Which of these 16 crystals of space group P4mm has a Young's modulus of 136.71 GPa, within 9.00 GPa? We find out by calculating one candidate after another with PET-OMat-S in UPET. For every candidate, the mean nearest-neighbour distance is available from earlier calculations. They are listed below.

```
candidate    mean nearest-neighbour distance (Å)
MnFe3Ni3Pd                                2.5265
FeCoNi2Si8                                2.3122
BaHfAl4Au4                                2.6813
Al3FeNi3Ag                                2.4896
MnFe2CoNi8                                2.4893
BaTiAl4Au4                                2.6821
Ti2AlCu                                   2.6715
NbAlNiCu                                  2.5486
TiVMnRu                                   2.5531
Ti2CoCu                                   2.5496
ZrHf2MoN4                                 2.1874
Ta3V3N4                                   2.0990
ReMoO6                                    1.8377
MnFe4Ni3Pt2                               2.5508
MnFeCo3Ni3                                2.4835
Cs2Li2Br3Cl                               2.7975
```

For crystals of space group P4mm, earlier results point one way: a larger mean nearest-neighbour distance mostly comes with a lower Young's modulus. The choice of candidate follows this.

1. First candidate: MnFe2CoNi8. Its Young's modulus comes out at 236.76 GPa.
2. Above target. Next is Cs2Li2Br3Cl, with a larger mean nearest-neighbour distance of 2.7975 Å. Result: 14.74 GPa.
3. A linear estimate puts the required mean nearest-neighbour distance at about 2.6282 Å. Among the remaining crystals Ti2AlCu, at 2.6715 Å, is nearest. Its result is 142.37 GPa.

That fits, so the search stops with this crystal after three runs.